### Screening crystals of four elements for a target transverse speed of sound

Using PET-MAD-S 1.6 in UPET 0.3.1, I calculate the transverse speed of sound of 13 crystals of four elements one at a time until one reaches 2.8 km/s within 0.1 km/s.

The mean atomic mass of all candidates is known beforehand. It is given in the following table.

| candidate | structure | mean atomic mass (u) |
|---|---|---|
| Al2Ga2InAs5 | Imm2 | 68.3 |
| GaTlAsP | R3m | 95.0 |
| K3AuSi3Ge | Pmn2_1 | 58.9 |
| Zr10AlGaSi6 | P-31m | 65.4 |
| Cs2NaAlCl6 | Fm-3m | 52.8 |
| ScAl4GaN6 | Cm | 25.6 |
| GaBAsP | Pmm2 | 46.6 |
| Hf3Ti3CN5 | P2/m | 63.4 |
| NbInSi2O8 | I-4m2 | 32.7 |
| Zn3Hg2SeS4 | R3m | 80.5 |
| Al3GaIn2N6 | P3m1 | 38.7 |
| InAuPd2Sn | P3m1 | 128.7 |
| CsPbCl2F | Cmmm | 86.0 |

Earlier results for crystals of four elements show that those with a higher mean atomic mass mostly have a smaller value of transverse speed of sound. I use this to choose the next candidate.

The first candidate is GaBAsP, with a transverse speed of sound of 4.0 km/s.

Too high, so I move to a higher mean atomic mass and pick Al2Ga2InAs5 (68.3 u). The result is 2.8 km/s.

This crystal meets the target, and I end the search.